The task is to find the share of Al replaced by Ga that gives AlN (zinc blende) a lattice parameter a of 4.512 Å, to within 0.007 Å. The runs use PBE in VASP 6.6.1. Calculations are available only at the following settings: 0, 25, 50, 75 and 100 %.

The search begins at 50 %, with a result of 4.474 Å.

The value is below the target, but the direction is not yet known, so we try 75 %. This gives 4.511 Å.

That falls within the tolerance, which ends the search. It took two runs in total.